This section finds the biaxial strain in the plane normal to [001] at which the pressure of TaSi2 (P6_222) comes to -3.8 GPa, within 0.6 GPa, using calculations with PBE in the unnamed code. Calculations are available only at -1.1, -1.05, -0.38, +1.56 and +3.59 %.

At -0.38 %, the first calculation gives 1.0 GPa. The value found up to this point is too high. Stretching a crystal lowers the pressure in it, so the search moves to +3.59 %, where the result is -7.9 GPa.

A straight line through the last two runs reaches the target at about +1.761 %. The nearest available setting is +1.56 %, which gives -3.8 GPa. Since the value is now within the tolerance, no further runs are needed. The search took three runs in all.